You vary the biaxial strain in the (001) plane for Ge2Sn (C2/m) until its density comes to 5.298 g/cm³ within 0.010 g/cm³. The calculations run in GPAW 26.7.0 with PBEsol. For this task, you pick your runs from 0, +1, +2 and +3 % and from nothing else.

Run one uses 0 % and returns 5.504 g/cm³. So far the result is too high. We know that stretching a crystal usually lowers its density. This tells us which side to search, and the next run uses +1 %, which gives 5.435 g/cm³. From a linear estimate, the target lies at about +3.0 %. You run the nearest setting, +3 %, which gives 5.301 g/cm³. That meets the target within the tolerance. The search ends here, after three runs.